**Search over biaxial strain in the (001) plane for a target mean nearest-neighbour distance in W18O49 (P2/m)**

Which biaxial strain in the (001) plane gives W18O49 (P2/m) a mean nearest-neighbour distance of 1.876 Å, within 0.001 Å? Runs with HSE12 in the unnamed plane-wave code are used to find it. Runs are available only at -0.75, 0, +0.75 and +1.5 %.

Starting at +0.75 %, the calculation gives 1.872 Å.

The last result was too low. The next setting was chosen on the side indicated by a known effect. That effect is that stretching a crystal usually moves its atoms apart. With +1.5 %, the value is 1.876 Å.

The target of 1.876 Å is reached within the tolerance. The search ends here after two runs.